The question is at which pressure the change in volume per atom of Ag3SbS3 (R3c) reaches -7.143 %, within 0.200 %. Calculations with PET-OMat-S in UPET answer it. The permitted settings are 0.5, 1, 1.5 and 2 GPa. Runs at other settings are not possible.

At 0.5 GPa the result is -2.209 %. The first setting tried was the outermost one available. The value it produced was too high. Only one direction is left open. The next run uses 1.5 GPa and returns -5.708 %. The last two runs define a straight line. It meets the target at about 1.91 GPa. At 2 GPa, the nearest setting, the value is -7.133 %. The tolerance is met. The search is complete after three runs.